The search covers 9 crystals that contain carbon, with the goal of a mean nearest-neighbour distance of 1.90 Å within 0.02 Å. One candidate at a time is calculated with PBE, run in the unnamed plane-wave code. The table below gives the known mean atomic mass of every candidate.

| candidate | structure | mean atomic mass (u) |
|---|---|---|
| SnC | wurtzite | 65.4 |
| Sc2Cu3Ru3C2 | P-4m2 | 60.8 |
| W2SiC | P4/mmm | 101.9 |
| ZrCdSeC | P3m1 | 73.7 |
| HfWSiC | Pmmm | 100.6 |
| SiC | wurtzite | 20.0 |
| HfSi3C4 | P3m1 | 38.8 |
| Li2Pd3C8S | R-3m | 32.9 |
| HfWCN | P3m1 | 97.1 |

The search is guided by a trend seen in earlier results for crystals that contain carbon, where a higher mean atomic mass mostly comes with a larger mean nearest-neighbour distance. The first calculation, for ZrCdSeC, yields a mean nearest-neighbour distance of 2.23 Å. Since the last result is too high, SiC is chosen next for its lower mean atomic mass of 20.0 u. The calculation gives 1.89 Å. This crystal is therefore the one that was looked for, and the search ends here.